The strain along [010] under uniaxial stress required for Y2AlSi2 (Immm) to have a density of 4.27 g/cm³, within a tolerance of 0.01 g/cm³, is found through a series of PBEsol calculations in VASP 6.6.1. Calculations are available only at the settings 0, +1.5, +3 and +4.5 %.

The search begins at +1.5 %, where the result is 4.34 g/cm³. Physical reasoning fixes the next step. The present value is too high, and stretching a crystal usually lowers its density, so the search continues with +3 %, giving 4.31 g/cm³. A linear estimate from the last two results places the target near +5.0 %. The closest setting available, +4.5 %, yields 4.27 g/cm³. The target of 4.27 g/cm³ is thereby met within the tolerance, and the search ends after three runs.